## How the pressure changes the band gap of H4C5 (P2_1/c)

Here is our question. At which pressure does the band gap of H4C5 (P2_1/c) reach 2.922 eV, within 0.008 eV? We answer it with PBEsol+D3(BJ) calculations in GPAW 26.7.0. The crystal structures were relaxed before these calculations. This was done with another method, r2SCAN+D3(BJ). Keep in mind that only a few settings are available. They are 0, 0.5, 1 and 1.5 GPa.

First we try 0 GPa. We obtain 2.984 eV.

The first run sat at one end of the range of settings, and its result came out too high. That leaves settings on one side only. The next run, at 0.5 GPa, gives 2.924 eV.

This is within the tolerance. So the search stops here.